The task is to pick from 14 crystals of space group Fm-3m that contain oxygen one whose mean nearest-neighbour distance is 2.1701 Å, to within 0.0100 Å. I run PBEsol calculations in the unnamed code for one candidate after another. Known in advance is the mean atomic mass of each candidate, as follows.

| candidate | mean atomic mass (u) |
|---|---|
| BaSrTi2O6 | 41.7 |
| Ba2CaTeO6 | 53.8 |
| LiOsGe2O6 | 43.8 |
| Pr2TiNiO6 | 48.4 |
| BaSrGe2O6 | 46.6 |
| Ba2ZrGeO6 | 53.5 |
| Ba2HfTaO6 | 73.0 |
| Cd2SiSnO6 | 46.8 |
| Ba2RuSnO6 | 59.0 |
| BaSrZr2O6 | 50.3 |
| Sc2AlFeO6 | 26.9 |
| BaSrHf2O6 | 67.8 |
| Sr2HfSiO6 | 47.8 |
| Nd2AlFeO6 | 46.7 |

Among crystals of space group Fm-3m that contain oxygen, a higher mean atomic mass has mostly gone with a larger mean nearest-neighbour distance in earlier results, and this guides my choice.

I begin with LiOsGe2O6 and get a mean nearest-neighbour distance of 2.0308 Å.

Too low. I move to a higher mean atomic mass and choose Ba2CaTeO6 (53.8 u), which gives 2.1722 Å.

This crystal is the answer, and I need no further candidates.